I look among 11 crystals that contain barium for one with an electronic permittivity of 6.020, within 0.100. Each candidate is calculated separately with PBEsol in VASP 6.6.1.

From earlier calculations I already know the band gap of every candidate:

| candidate | structure | band gap (eV) |
|---|---|---|
| BaNa4S2Cl2 | P4/mmm | 2.224 |
| Ba2HfPbO6 | I4/m | 2.249 |
| BaSrScSbO6 | R3 | 3.656 |
| BaSr2Ti3O9 | P4/mmm | 1.792 |
| BaSrIN | R3m | 1.486 |
| BaSrTi2O6 | P4mm | 1.782 |
| Ba2LaTaO6 | Fm-3m | 3.450 |
| Ba4SeO3 | Pm-3m | 1.796 |
| Ba2MgS3 | P-3m1 | 1.859 |
| Ba3TaNbO8 | R3m | 4.455 |
| Ba4Te3S | Pm-3m | 1.542 |

Among crystals that contain barium, earlier results show that a larger band gap mostly comes with a lower electronic permittivity. So I use the band gap to decide which candidate to try.

Starting with BaSrScSbO6, I find 4.418. This is too low, so I take a crystal with a smaller band gap next: BaNa4S2Cl2, whose band gap is 2.224 eV. It gives 3.116. The result for BaNa4S2Cl2 moved away from the target, against the rule of thumb, so band gap is not all that counts. I continue the search. I need a higher value, so I go to a crystal with a smaller band gap. For BaSrIN, with 1.486 eV, I get 6.101. That fits 6.020 within the tolerance, and the search ends after three runs.